## Setting the minimum direct gap of ZnSnSe2 (single layer) through the biaxial strain in its plane

We want to know at which biaxial strain in its plane the minimum direct gap of ZnSnSe2 (single layer) comes to 1.77 eV, give or take 0.02 eV. The calculations were done with HSE06@PBE in GPAW. Before these calculations, the structures had been relaxed with r2SCAN. I should say that runs are possible at 0, +1.2, +2.4 and +3.6 % and at nothing in between.

The first run, at +1.2 %, gave 2.09 eV.

This is above the target, but a single run doesn't show which way to move. A second run at +3.6 % gave 1.77 eV. That meets the target within the tolerance, so there was no need to go further. In all, the search used two runs.